Finding the biaxial strain in the (001) plane that gives ScTaNb2Mn2 (Imm2) its target density

This search fixes the biaxial strain in the (001) plane for which ScTaNb2Mn2 (Imm2) reaches a density of 9.18 g/cm³, give or take 0.01 g/cm³. Calculations: PBEsol, GPAW. The setup allows runs at -3, -2, -1 and 0 % and at no other settings.

First run at 0 %: 9.09 g/cm³. So far the value is too low, and stretching a crystal usually lowers its density. This points to -1 % as the next setting. It gives 9.16 g/cm³.

Still short of the target after a step in the right direction. A run further on, at -2 %, gives 9.22 g/cm³. Between the neighbouring settings -2 % and -1 %, the result passes 9.18 g/cm³, but neither run lands within the tolerance. The closest setting is -1 % with 9.16 g/cm³. A linear estimate places the target at roughly -1.3 %.